### Films with (110) faces screened by ionisation energy

Among 10 films with (110) faces, one with an ionisation energy of 4.5 eV, within 0.1 eV, was sought. Each candidate was calculated in turn with PBE+D3 in GPAW 26.7.0. The structures used here had first been relaxed with PBE.

The table below lists the band gap of the candidates, taken from earlier calculations.

```json
[
  {"candidate": "InCuSe2(110)", "crystal structure": "I-42d", "film": "8.3 Å", "band gap (eV)": 0.621},
  {"candidate": "CsKTe3(110)", "crystal structure": "Cmc2_1", "film": "20.8 Å", "band gap (eV)": 0.574},
  {"candidate": "InAs(110)", "crystal structure": "zinc blende", "film": "10.9 Å", "band gap (eV)": 0.640},
  {"candidate": "GaAs(110)", "crystal structure": "–", "film": "10 Å, As at the surface", "band gap (eV)": 0.876},
  {"candidate": "CdTe(110)", "crystal structure": "zinc blende", "film": "14.0 Å", "band gap (eV)": 1.152},
  {"candidate": "SnS2(110)", "crystal structure": "I-42d", "film": "6.5 Å", "band gap (eV)": 1.697},
  {"candidate": "GaP(110)", "crystal structure": "zinc blende", "film": "9.7 Å", "band gap (eV)": 1.060},
  {"candidate": "MgO(110)", "crystal structure": "rock salt", "film": "10.5 Å", "band gap (eV)": 2.062},
  {"candidate": "GaSb(110)", "crystal structure": "zinc blende", "film": "13.2 Å", "band gap (eV)": 0.418},
  {"candidate": "Ga5Sb2As3(110)", "crystal structure": "–", "film": "10 Å, Sb at the surface", "band gap (eV)": 0.379}
]
```

Among films with (110) faces, a larger band gap mostly went with a higher ionisation energy in earlier results, and the search made use of this.

First, GaP(110) was calculated, giving 5.4 eV.

This was too high, so a crystal with a smaller band gap came next: Ga5Sb2As3(110), with a band gap of 0.379 eV. It gave 4.5 eV.

The search ended here, since this crystal was the one being looked for.